The question was at which pressure the density of NbN (WC type) reaches 8.02 g/cm³, within 0.01 g/cm³. I answered it with PET-OMat-S calculations in UPET 0.3.1. For the setting itself, the options are limited to 0, 1.5, 3 and 4.5 GPa.

First I tried 0 GPa and got 7.99 g/cm³. With the current value too low, and given that pressure raises the density, the sensible next step was 1.5 GPa. It produced 8.03 g/cm³. With that, the target of 8.02 g/cm³ is met within the tolerance, and the search is done.